### Search among crystals of the CsCl type for a specified value of the Young's modulus

The task is to identify which of 13 crystals of the CsCl type has a Young's modulus of 93.27 GPa within 8.00 GPa. Candidates are calculated one after another with PET-MAD-S 1.6, using UPET.

Values of volume per atom from earlier calculations are given below for all candidates.

```
candidate	volume per atom (Å³)
HfRu	17.0
MgRh	14.7
GaNi	11.9
TaW	16.9
LuAg	21.8
ZnAg	15.6
ZrOs	17.5
LiSc	21.2
AlIr	13.5
LaHg	29.7
TiRu	14.5
ZrRu	17.5
YAl	23.4
```

For crystals of the CsCl type, a larger volume per atom has been found in earlier results to go mostly with a lower Young's modulus, and the selection was guided accordingly.

The search is started with TiRu, which gives 256.12 GPa. As the value exceeds the target, a candidate with a larger volume per atom is chosen, namely YAl (23.4 Å³), which yields 95.83 GPa. This is within the tolerance of the target, 93.27 GPa, and this crystal is therefore identified as the one sought. The search ended after two runs.